Among 14 crystals of two elements, we look for an effective hole mass of 0.561 mₑ within 0.040 mₑ, calculating one candidate after another with r2SCAN+D3(BJ)-ATM in the unnamed plane-wave code. For each candidate, the band gap is known from earlier calculations and is shown below.

| candidate | structure | band gap (eV) |
|---|---|---|
| MgSe | zinc blende | 3.395 |
| AlS | P6_3mc | 1.783 |
| Sn2O3 | C2/m | 1.602 |
| SrCl2 | fluorite | 5.986 |
| ZnO | wurtzite | 1.248 |
| GaSe | P6_3mc | 1.490 |
| GaS | P6_3mc | 1.947 |
| AlCl3 | C2/m | 5.860 |
| GaP | wurtzite | 1.771 |
| InSe | P6_3/mmc | 0.877 |
| CdSe | zinc blende | 1.067 |
| Cu2S | P4_32_12 | 0.932 |
| CaCl2 | R-3m | 5.779 |
| MoS2 | P6_3/mmc | 1.057 |

For crystals of two elements, earlier results link a larger band gap to a larger effective hole mass in most cases. Candidates are picked with this in mind.

Starting with InSe, we obtain 0.236 mₑ. The result falls short of the target. We move to a larger band gap and take GaS (1.947 eV), which yields 0.502 mₑ. This is too low, so the next candidate has a larger band gap: MgSe, with 3.395 eV. It gives 0.570 mₑ. With this, the crystal that was looked for is found.